We search 12 crystals that contain yttrium for one with a density of states near the Fermi level of 0.605 states/eV per atom, within 0.030 states/eV per atom. Each candidate is calculated in turn with HISS in the unnamed plane-wave code.

Here are the mean nearest-neighbour distances of the candidates, from calculations done before.

```
candidate  structure  mean nearest-neighbour distance (Å)
Y3ScO          Pm-3m                               2.6554
Y3Zn2Pd       P4/mmm                               3.0621
Y3Sb2S         P-3m1                               2.9583
Y2C             R-3m                               2.4873
Y3N2            R-3m                               2.3891
Y3Zn2Au       P4/mmm                               3.0884
Y3AlO          Pm-3m                               2.5515
Y3Zn2Ag       P4/mmm                               3.1109
YTe          WC type                               3.1067
Y3Zn2Cu       P4/mmm                               3.0639
Y3InO          Pm-3m                               2.5798
Y3GaO          Pm-3m                               2.5350
```

Among crystals that contain yttrium, a larger mean nearest-neighbour distance has in earlier results mostly gone with a higher density of states near the Fermi level, and we use this to pick the next candidate. We start with Y3Sb2S, which gives 0.250 states/eV per atom. We need a higher value, so we choose YTe with its larger mean nearest-neighbour distance of 3.1067 Å. It gives 1.139 states/eV per atom. A straight line through the last two points reaches the target at a mean nearest-neighbour distance near 3.0176 Å. The best match left is Y3Zn2Pd, with a mean nearest-neighbour distance of 3.0621 Å, which gives 0.489 states/eV per atom. From the last two results, a linear estimate suggests a mean nearest-neighbour distance of about 3.0701 Å. We take Y3Zn2Cu, the nearest remaining crystal at 3.0639 Å, and get 0.589 states/eV per atom. This is the crystal we were after, which ends the search after four runs.